The aim was a band gap of 0.497 eV for VCrO4 (P-42_1m), to within 0.005 eV, by adjusting the biaxial strain in the (100) plane. The calculations used PBEsol+U in VASP. Structural relaxation was carried out separately, with PBE, prior to these calculations. Please keep in mind that only -2.4, -1.2, 0, +1.2 and +2.4 % can be computed. Intermediate settings are not accessible.

At −1.2 %, the calculation gives 0.459 eV. The value is below the target. Since one point does not indicate the direction, I tried +1.2 % next, which gave 0.509 eV.

The next setting, 0 %, lies between −1.2 % and +1.2 %, whose results bracket the target. It gave 0.482 eV. The target of 0.497 eV falls between the results obtained at the neighbouring settings 0 % and +1.2 %. Neither is within the tolerance, so no setting is found. The closest result is the one for +1.2 %, namely 0.509 eV. A linear estimate between the two points gives about +0.7 %.